We looked for the biaxial strain in the (010) plane that brings the minimum direct gap of KScSn2O6 (Pmm2) to 1.620 eV (tolerance 0.010 eV), calculating with PBE in GPAW 26.7.0. The settings open to us are limited to -1.5, -0.75, 0, +0.75 and +1.5 %.

The first run, at 0 %, gives 1.493 eV. That is too low, and one run does not show which way to go, so we tried +1.5 % next, which gives 1.356 eV. The last two points, joined by a straight line, meet the target at about -1.39 %. We used -1.5 %, the nearest setting, which gives 1.613 eV. That falls within the tolerance, which ends the search after three runs.